## Matching of a target elastic constant C44 within a set of crystals with the spinel structure

Among 11 crystals with the spinel structure, the one with an elastic constant C44 of 82 GPa, within 2 GPa, is sought. The elastic constant C44 is calculated for one candidate at a time with r2SCAN in the unnamed code. Earlier calculations provide the mean nearest-neighbour distance of every candidate, as summarised in the table below.

| candidate | mean nearest-neighbour distance (Å) |
|---|---|
| Mg2SnO4 | 2.000 |
| Ga2CdO4 | 2.028 |
| ZnGa2O4 | 1.976 |
| Cd2SnO4 | 2.071 |
| ZnIn2O4 | 2.069 |
| Sc2ZnO4 | 2.046 |
| MgRh2O4 | 2.015 |
| ZnAl2O4 | 1.917 |
| MgIn2O4 | 2.074 |
| Zn2SnO4 | 2.010 |
| In2CdO4 | 2.188 |

For crystals with the spinel structure, a larger mean nearest-neighbour distance has been found in earlier results to go mostly with a lower elastic constant C44, and the selection was guided accordingly. A first calculation is performed for MgRh2O4 and yields an elastic constant C44 of 69 GPa. Since the value is too low, the search moves to a smaller mean nearest-neighbour distance. For ZnGa2O4, with 1.976 Å, 119 GPa is obtained. With the result above the target, Zn2SnO4 is selected next for its larger mean nearest-neighbour distance of 2.010 Å. This yields 83 GPa. As this value lies within the tolerance of the target, the search among the crystals was concluded with this candidate.